**Tuning the mean nearest-neighbour distance of SnTeS (P2_1/m) by biaxial strain in the (010) plane**

We look for the biaxial strain in the (010) plane that brings the mean nearest-neighbour distance of SnTeS (P2_1/m) to 2.7234 Å, within 0.0006 Å, calculating each setting with PBE+D3(BJ) in the unnamed code. The settings available for the runs are 0, +1, +2 and +3 %, and no others.

The search opens with a run at 0 %, which gives 2.7182 Å. Because stretching a crystal usually moves its atoms apart and the current value is too low, the next setting to try is +1 %. This yields 2.7238 Å. That is within the tolerance, and the search ends after two runs.